Which of 10 crystals of space group P4/nmm has a Young's modulus of 191.46 GPa, within 8.00 GPa? Candidates were calculated one at a time using MACE-MPA-0 in MACE 0.3.16.

From earlier calculations, the mean nearest-neighbour distance was available for every candidate:

```json
[
  {"candidate": "BaSrZrSnO6", "mean nearest-neighbour distance (Å)": 2.253},
  {"candidate": "BaSrHfSnO6", "mean nearest-neighbour distance (Å)": 2.245},
  {"candidate": "RbCuAgBr4", "mean nearest-neighbour distance (Å)": 2.721},
  {"candidate": "CrFeAs", "mean nearest-neighbour distance (Å)": 2.434},
  {"candidate": "ZrSiS", "mean nearest-neighbour distance (Å)": 2.618},
  {"candidate": "GdSeS", "mean nearest-neighbour distance (Å)": 2.837},
  {"candidate": "SrLi2TaNbO7", "mean nearest-neighbour distance (Å)": 2.059},
  {"candidate": "ZrSiSe", "mean nearest-neighbour distance (Å)": 2.708},
  {"candidate": "ZrNbCN", "mean nearest-neighbour distance (Å)": 2.207},
  {"candidate": "ZrSiO", "mean nearest-neighbour distance (Å)": 2.288}
]
```

Among crystals of space group P4/nmm, earlier data showed mean nearest-neighbour distance and Young's modulus mostly moving in opposite directions: a larger mean nearest-neighbour distance usually meant a lower Young's modulus. Candidates were picked accordingly.

The first candidate was ZrNbCN, with a Young's modulus of 383.29 GPa. To bring the value down, a larger mean nearest-neighbour distance was needed. ZrSiSe, at 2.708 Å, was calculated and returned 189.10 GPa. The result met the target of 191.46 GPa within the tolerance, so this was the crystal being sought.